The in-plane stress of GeO2 (P4_2/mnm) should reach 2.568 GPa within 0.600 GPa. The biaxial strain in the (001) plane is varied to find the point. Method: PBEsol, program: Quantum ESPRESSO 7.5. Calculations can be done for -1.6, -0.8, +0.8 and +1.6 % and for no other settings.

Starting point: +1.6 %. Result: 5.135 GPa.

The result is too high. From physics, more stretching needs more tensile stress. That points to +0.8 % as the next setting. +0.8 % gives 2.696 GPa.

The target was 2.568 GPa. This result is within the tolerance. No further runs are needed.